Ga4InSbP4 (R3m) and strain along [0001] under uniaxial stress: a step-by-step search for a wanted mean nearest-neighbour distance

Here we search for the strain along [0001] under uniaxial stress that brings the mean nearest-neighbour distance of Ga4InSbP4 (R3m) to 2.3963 Å, to within 0.0008 Å. Each trial is a calculation with r2SCAN in VASP. Only -1, -0.5, 0, +0.5 and +1 % are available as settings for the runs, and any answer must be chosen from among them.

To get started, we calculate at 0 % and obtain 2.4044 Å. With a value that is too high, we can use what physics tells us to pick the next setting. In this case stretching a crystal usually moves its atoms apart, which points toward -0.5 %, and that setting gives 2.4003 Å.

A straight line through the last two runs reaches the target at about -0.99 %. The nearest setting available is -1 %, and it gives 2.3963 Å. The result lies within the tolerance, which means the search is finished. Reaching 2.3963 Å took three runs.